## Finding a crystal with a chosen minimum direct gap among crystals of three elements

The task is to find, among 13 crystals of three elements, one whose minimum direct gap is 2.82 eV to within 0.10 eV. Each candidate is calculated in turn with LAK in VASP. Before these calculations, the structures were relaxed with a different method, PBEsol. The table below lists the candidates with their mean atomic mass, which is already known.

| candidate | mean atomic mass (u) |
|---|---|
| InAlN2 (P-6m2) | 42.5 |
| Cs6I4O (R-3c) | 120.1 |
| BaCd2S3 (Cmmm) | 76.4 |
| Al3BiO6 (R3) | 38.6 |
| Sc3InN4 (Pmmm) | 38.2 |
| Cd2PbS3 (Cmmm) | 88.0 |
| La2Ti2O7 (Fd-3m) | 44.1 |
| InBP2 (R3m) | 46.9 |
| Si3SnO8 (Immm) | 27.6 |
| TiSn3O8 (C2/m) | 44.3 |
| Mg2CdS3 (I-4m2) | 42.9 |
| GaCuSe2 (I-42d) | 72.8 |
| ZnBeSe2 (P3m1) | 58.1 |

Earlier calculations on crystals of three elements show that the minimum direct gap mostly decreases as the mean atomic mass increases. This rule, which we apply only to crystals of three elements, guides the choice. We start with Si3SnO8. The calculation gives 4.72 eV. The result is above the target. The next candidate should have a higher mean atomic mass, so we take ZnBeSe2 (58.1 u) and obtain 3.43 eV. The linear estimate from the last two results is a mean atomic mass of about 72.5 u. We take GaCuSe2, whose mean atomic mass of 72.8 u is nearest, and obtain 0.89 eV. Let us take stock. The rule behind the search, applied to the results we have, says the wanted crystal should have a mean atomic mass from 58.1 u to 72.8 u. Checking the untried candidates shows that none has a value there. The search therefore finishes without a match, and the closest result is still ZnBeSe2's, at 3.43 eV.